Screening crystals of the WC type by mean nearest-neighbour distance

Which of 17 crystals of the WC type has a mean nearest-neighbour distance of 2.618 Å, within 0.040 Å? The mean nearest-neighbour distance is calculated with MACE-MPA-0 in MACE, one candidate at a time.

The table lists the known mean atomic mass of each candidate.

| candidate | mean atomic mass (u) |
|---|---|
| NbCu | 78 |
| NbAs | 84 |
| RuMo | 99 |
| LuHf | 177 |
| HfN | 96 |
| ErSc | 106 |
| HfV | 115 |
| MoC | 54 |
| ZrS | 62 |
| AgAu | 152 |
| WC | 98 |
| InNi | 87 |
| CrC | 32 |
| AgSn | 113 |
| ZrHf | 135 |
| AlCo | 43 |
| GaSb | 96 |

In earlier results for crystals of the WC type, those with a higher mean atomic mass mostly have a larger mean nearest-neighbour distance. The choice of candidate follows this trend. The first run, on InNi, yields 2.660 Å. The value exceeds the target, which points to a lower mean atomic mass. NbAs, with 84 u, gives 2.622 Å. This crystal is the one sought, and the search ends.